Reaching a target volume per atom in Ti2MnFeO6 (R3) by adjusting the pressure

This section asks what pressure brings the volume per atom of Ti2MnFeO6 (R3) to 10.297 Å³. A tolerance of 0.010 Å³ applies, and the calculations use r2SCAN in the unnamed plane-wave code. Calculations are available only at 0, 1.5, 3 and 4.5 GPa.

The first setting tried is 0 GPa. It gives 10.461 Å³.

So far the value is too high. The relevant fact is that pressure lowers the volume per atom. Accordingly, 1.5 GPa is tried next. Its result is 10.377 Å³.

A straight line through the last two runs reaches the target at about 2.9 GPa. The nearest available setting is 3 GPa, which gives 10.298 Å³.

This meets the target of 10.297 Å³ within the tolerance. Three runs were needed in total.